Which of 13 crystals that contain tin has an effective hole mass of 1.241 mₑ, within 0.060 mₑ? The effective hole mass is calculated with GLLB-SC in GPAW 26.7.0, one candidate at a time. The geometries come from an earlier relaxation with rev-vdW-DF2. Here is the minimum direct gap for each candidate, taken from earlier calculations.

```
candidate           minimum direct gap (eV)
PtSnSe3S (Pm)                         0.697
GeSnSb4Te8 (C2/m)                     0.348
GeSn3O4 (C2/m)                        3.224
Cd3SnBr8 (P-6m2)                      3.026
SnPb3Br8 (P-6m2)                      4.177
CdGeSn2O4 (Cm)                        2.367
Sn4TeSe2S (Pm)                        1.222
GeSnPI (Pmn2_1)                       1.635
SnPbO3 (P4mm)                         3.936
PtSnS4 (P-3m1)                        1.873
CdSnO2 (Aem2)                         2.375
GeSnS2 (Pmn2_1)                       1.830
SiSnSe2F2 (Pmn2_1)                    2.637
```

For crystals that contain tin, earlier data suggest the minimum direct gap and the effective hole mass mostly rise together: a larger minimum direct gap usually means a larger effective hole mass. This steers the search.

First up is GeSnPI, which gives 0.682 mₑ. Since the value falls short, we turn to SiSnSe2F2, with a larger minimum direct gap of 2.637 eV. The result is 1.213 mₑ. That is a match, which ends the search after two runs.